Selecting crystals that contain lead by their minimum direct gap: a worked example

This search goes through 13 crystals that contain lead to find one with a minimum direct gap of 1.7 eV, within 0.1 eV. Candidates are calculated one by one with LAK, using VASP. All structures had first been relaxed with PBEsol. The properties were then calculated with another method.

The table below lists the mean atomic mass of each candidate, which is already known.

| candidate | mean atomic mass (u) |
|---|---|
| SrZr2PbO6 (Fm-3m) | 57.3 |
| BaZrHfPbO6 (Pmmm) | 71.0 |
| Zn3PbTe2Se2 (Cm) | 102.1 |
| MgPbSeS (P3m1) | 85.6 |
| BaZrPb2O7 (Imma) | 68.6 |
| Sc2ZrPbO6 (R32) | 48.4 |
| Pb4Se3S (Pm-3m) | 137.2 |
| ZrTi2Pb3O9 (Cmmm) | 63.5 |
| CaPb3Se2S2 (P4/mmm) | 110.5 |
| CaLi2PbO4 (I-42m) | 40.6 |
| Pb4TeSeS2 (Cmmm) | 137.4 |
| Ge4PbTe3Se2 (Cm) | 103.8 |
| Ti2SnPbO6 (P4/mmm) | 51.8 |

Among crystals that contain lead, a higher mean atomic mass mostly goes with a smaller minimum direct gap, as earlier results show. We use this to choose among the candidates.

1. Candidate 1 is BaZrPb2O7, with a calculated minimum direct gap of 1.0 eV.
2. This is too low, so the next candidate should have a lower mean atomic mass. We take Ti2SnPbO6, whose mean atomic mass is 51.8 u. It gives 1.7 eV.

The result lies within the tolerance around the target, which makes this crystal the answer to the search.